Target: a formation energy of -0.963 eV/atom within 0.100 eV/atom, among 17 crystals of space group C2/m. Each candidate was calculated individually with PBE using SIESTA 5.4.2. Earlier calculations give the following values of the volume per atom for the candidates.

```
candidate   volume per atom (Å³)
HgSiO3                     11.93
Co3Ni2Si10                 13.07
Zr2Hf2CN3                  12.24
LiHf2BiO6                  15.57
Hf4ZnAl6Ag                 17.42
In3Pb2                     30.08
Ta2Nb2VN5                  10.56
RbYAg8                     23.53
CaAl2Ga2                   21.07
Tl2BiSbTe4                 36.11
VMn3O8                      9.58
Cs2CuAgO2                  28.84
Cu2P2O7                    11.42
ZrTi2MoSi4                 16.04
In2Ni3Bi2                  20.34
Sr2HfSnO6                  14.00
CoPd2Rh                    14.15
```

For crystals of space group C2/m, earlier results indicate that the formation energy tends to be higher when the volume per atom is larger. This was used to select the next candidate.

First, Cu2P2O7 was calculated. The result is -1.417 eV/atom. This is below the target, so a crystal with a larger volume per atom was chosen next: LiHf2BiO6, whose volume per atom is 15.57 Å³. It gives -2.581 eV/atom. Against the rule of thumb, LiHf2BiO6 lies further from the target. Other factors than the volume per atom evidently matter. The search continues. To raise the result, a candidate with a larger volume per atom was selected: Cs2CuAgO2, with 28.84 Å³. It gives -0.951 eV/atom. This crystal is the one sought, and the search ends after three runs.